**Share of Na replaced by Mg as a means of fixing the Debye temperature of Na (hcp)**

This experiment determines, with PET-OMAD-S in UPET 0.3.1, the share of Na replaced by Mg at which Na (hcp) has a Debye temperature within 10.00 K of 291.71 K. Calculations can be carried out at the following settings only: 0, 16.7, 66.7, 83.3 and 100 %.

An initial run at 16.7 % returns 192.80 K. Below target, direction unknown. Second run at 66.7 %: 294.80 K. That lies within the tolerance, and no further runs are needed.